Using PBE+D3(BJ) in CP2K, I searched for the strain along [010] under uniaxial stress that brings the band gap of MgCd2SnO4 (Amm2) to 0.64 eV, within 0.01 eV. The geometries were relaxed with r2SCAN+D3(BJ) in a separate step before I ran these calculations. The settings are limited to -2, -1, 0, +1 and +2 %, so any run has to use one of them.

My first run was at 0 %. It gave 0.68 eV. The result lies above the target, but one run says nothing about the direction, so I added a run at −2 %. That gave 0.62 eV. A straight line through the last two runs reaches the target at about −1.3 %. The nearest setting available is −1 %, and it gave 0.65 eV. Since this lies within the tolerance, no further runs were needed. The search took three runs in total.